**Finding the pressure for a target lattice parameter c in LiMn3Fe2O8 (R3m)**

We look for the pressure at which LiMn3Fe2O8 (R3m) has a lattice parameter c of 13.88 Å. A deviation of up to 0.01 Å is accepted. The calculations use PBEsol in VASP. The only settings that can be computed are 0, 1.5, 3 and 6 GPa.

We begin with a run at 0 GPa. This gives 13.96 Å. The last value was too high. It is known that pressure usually shortens the lattice parameters. We therefore try 1.5 GPa. With this setting the result is 13.93 Å. The last two runs define a straight line. That line meets the target at about 4.0 GPa. The next run is at the nearest available setting, 3 GPa, and gives 13.89 Å. That meets the target of 13.88 Å. No further runs are needed.